We now ask which of 14 crystals of space group Cm that contain oxygen has a band gap of 1.55 eV, within 0.20 eV. The band gap is calculated with PBEsol in the unnamed code, one candidate at a time.

Earlier calculations provide the formation energy of every candidate, which we collect here.

```
candidate	formation energy (eV/atom)
HfTiNb2O8	-2.9389
Zn4Cd3CuO8	-1.1199
Ta2O5	-2.8487
Ca3NbVO8	-2.8995
Mg5SnO6	-2.3252
In4Te5O	-0.3734
GdAl2GaO6	-2.6876
LuYO3	-3.5683
Ta3NbO10	-2.8296
Sc2Zn2GaInO8	-2.2296
Sc2SiGeO7	-2.9211
Ba2Sr2CaO5	-2.7170
Ga3InO6	-1.7714
ScAl3O6	-3.1136
```

The choice is guided by what earlier results show for crystals of space group Cm that contain oxygen. Within this group, a higher formation energy mostly comes with a smaller band gap.

The first candidate is Sc2Zn2GaInO8, and its band gap comes out as 1.76 eV.

This is too high, so we turn to a crystal with a higher formation energy: Ga3InO6, whose formation energy is -1.7714 eV/atom. It gives 1.65 eV.

The result lies within the tolerance, which makes this the crystal sought. No further candidates need to be checked.